### Which biaxial strain in the (0001) plane puts the minimum direct gap of WMoO4 (P-6m2) where we want it

The question is at which biaxial strain in the (0001) plane the minimum direct gap of WMoO4 (P-6m2) reaches 2.14 eV, within 0.02 eV. I answered it with G0W0@PBE calculations in ABINIT. Before these calculations, the structures had been relaxed with a different method, PBE+D3(BJ). You can't pick an arbitrary value here. Runs are possible only at -3, -2, -1 and 0 %.

The first run, at 0 %, gives 2.01 eV.

Since the opening run sat at an extreme of the available settings and fell short, there is only one direction left to go. The next choice is therefore −1 %, which gives 2.15 eV.

That meets the target within the tolerance, and the search ends here.

Interpolated between the runs, the setting for exactly 2.14 eV is about −0.93 %.